This search looks for a crystal with a band gap of 2.9 eV, within 0.1 eV, among 10 crystals that contain zinc. Each candidate is calculated separately with LAK as implemented in VASP 6.6.1. Structural relaxation preceded the calculations and was carried out with PBEsol.

Known values of the mean atomic mass are available for all candidates and are given in the following table.

```
candidate          mean atomic mass (u)
MgZn5O6 (R3)                         37
ZnSiSb2 (R3m)                        84
VZn2AsO7 (C2/m)                      34
ZnF2 (rutile)                        34
Sr2Zn4InTl (R-3m)                    94
ZnS (zinc blende)                    49
Mn3Zn4Au (Cmmm)                      78
Zn2CdHgTe4 (P3m1)                   119
Ti6ZnNi (Pm-3)                       51
Zn4TeSeS2 (P-4m2)                    67
```

Earlier results for crystals that contain zinc show that those with a higher mean atomic mass mostly have a smaller band gap. This guides the choice of candidates. The first calculation, for ZnSiSb2, gives 0.0 eV. The result is too low. The next candidate therefore has a lower mean atomic mass: VZn2AsO7, at 34 u, which gives 2.9 eV. The value is within the tolerance of the target, so this is the crystal that was looked for, and two runs were needed.